Among 11 crystals of space group Pm, one is sought whose maximum zone-centre phonon frequency without LO shift equals 416.39 cm⁻¹ to within 8.00 cm⁻¹. Candidates are calculated in turn with SevenNet-0, using SevenNet 0.13.0.

Previous calculations have established the volume per atom of all candidates. The values are collected in the table that follows.

```
candidate     volume per atom (Å³)
Cd4Te2SeS                     32.1
HfCo2NiSi4                    13.3
Al4NiPtIr2                    13.8
Hg4Te2SeS                     33.0
NiPt3Si4                      14.6
CoNi2IrSi4                    12.6
Zn4Te2SeS                     25.7
Ni6Pd2SiGe7                   14.2
Al5CoCuIrRu2                  13.1
Ta3AgW4                       16.9
In3BN4                        13.4
```

For crystals of space group Pm, previous results indicate that the maximum zone-centre phonon frequency without LO shift is mostly lower where the volume per atom is larger. The choice of the next candidate is based on this trend.

1. Starting with Zn4Te2SeS, one obtains a maximum zone-centre phonon frequency without LO shift of 235.26 cm⁻¹.
2. A smaller volume per atom is called for, as the last value was too low. For Ta3AgW4, with a volume per atom of 16.9 Å³, the calculation gives 198.14 cm⁻¹.
3. This runs counter to the guiding tendency: Ta3AgW4 is further from the target than before. The volume per atom accounts for the result only in part, and the search continues. Being too low, this result points to a crystal with a smaller volume per atom. The choice falls on CoNi2IrSi4 (12.6 Å³), which yields 414.10 cm⁻¹.

The search thus ends with this crystal, whose value matches the target of 416.39 cm⁻¹ within the tolerance.